This entry tracks a search over strain along [110] under uniaxial stress for ZnAlCd (P4mm). The target is a volume per atom of 17.993 Å³ within 0.010 Å³, and each run uses PBEsol in GPAW. Available settings for the runs: -3, -2, -1 and 0 %, and no others.

Run 1, at -2 %, comes out at 17.890 Å³. Current result is too low, and stretching a crystal usually gives it more volume. That points to -1 %, which comes out at 17.986 Å³. Close enough to 17.993 Å³. Done after two runs.